### Target density search across crystals of space group P4/mmm

Goal: find which of 9 crystals of space group P4/mmm has a density of 2.3 g/cm³, within 0.1 g/cm³. We calculate the density one candidate at a time with PBE in VASP.

The table below gives the mean atomic mass, known in advance, for each candidate.

| candidate | mean atomic mass (u) |
|---|---|
| Na5NiSO2 | 26.4 |
| Cu5Pt | 85.5 |
| Sr2ScVO6 | 36.7 |
| Sr2ScNbO6 | 40.9 |
| VBrO2 | 40.7 |
| Sr2HfMnO6 | 50.5 |
| GaInN2 | 53.1 |
| Sr2ScTaO6 | 49.7 |
| LaTi2AuO6 | 52.8 |

For crystals of space group P4/mmm, earlier results link a higher mean atomic mass to a higher density in most cases. That guides which candidate comes next.

Sr2HfMnO6 goes first, with a density of 6.5 g/cm³. We need a lower value and turn to Na5NiSO2, with a lower mean atomic mass of 26.4 u. It returns 2.3 g/cm³. That settles it. This crystal is the one sought, found after two runs.